Task: find the pressure at which the volume per atom of Ga5Sb2As2P (R3m) reaches 23.441 Å³, within 0.100 Å³. Calculations use PBE in Quantum ESPRESSO 7.5. The available settings are limited to 0, 1.5, 3, 4.5 and 6 GPa, and no runs are possible in between.

At 0 GPa, the first calculation yields 25.555 Å³. Status: the value is too high. It is known that pressure lowers the volume per atom. Setting 1.5 GPa lies on the side this indicates, and its result is 24.905 Å³. The last two runs, joined by a straight line, point to roughly 4.9 GPa. Run at 4.5 GPa: 23.842 Å³. Fitting a straight line to the last two results puts the target near 5.6 GPa. A run at 6 GPa, the nearest available setting, yields 23.387 Å³. That meets the target of 23.441 Å³ within the set tolerance, so no further runs are needed.